Goal: a minimum optical phonon frequency of 214.89 cm⁻¹, within 5.00 cm⁻¹, among 13 crystals of space group Pmm2. Candidates are calculated singly with PBEsol in VASP. Earlier calculations give the volume per atom of each candidate:

```
candidate   volume per atom (Å³)
RbYSO                       27.6
AlGa3P4                     20.2
ZrSiC2                      12.4
GaSbAsP                     25.8
RbYTeO                      32.6
Nb2AsP                      16.3
MgGeCS                      16.7
RbYSeO                      29.5
ScAgTeS                     22.2
Si3GeC4                     10.7
Al3InAs2P2                  22.8
Al5GaSb6                    29.2
CaCdAsI                     37.3
```

The choice of candidate rests on a trend from earlier results for crystals of space group Pmm2. Those with a larger volume per atom mostly show a lower minimum optical phonon frequency. The first candidate is RbYSeO, with a minimum optical phonon frequency of 40.77 cm⁻¹. The value falls short of the target. A crystal with a smaller volume per atom is next, ZrSiC2 with 12.4 Å³, and it gives 161.12 cm⁻¹. This is too low, so the next candidate has a smaller volume per atom: Si3GeC4, at 10.7 Å³. It gives 214.49 cm⁻¹. The match is within the tolerance, so the search over crystals is complete.